This search targets a lattice parameter a of 4.9016 Å, within 0.0200 Å, for Li2HfF6 (P-31m). The variable is the pressure, and r2SCAN calculations in the unnamed code supply each value. We restrict the runs to 0, 3, 6 and 9 GPa, and no intermediate settings are computed.

The search starts at 0 GPa, where the result is 4.9423 Å. The value so far is too high. Since pressure usually shortens the lattice parameters, the search moves to 6 GPa, which gives 4.8055 Å. The two most recent runs define a straight line that meets the target at about 1.8 GPa. The run at 3 GPa, the nearest available setting, gives 4.8665 Å. The target of 4.9016 Å falls between the results for 0 GPa and 3 GPa, and no setting lies between these two. Neither result is within the tolerance. The best available choice is 3 GPa, with 4.8665 Å, while a straight line between the two results reaches the target at about 1.6 GPa.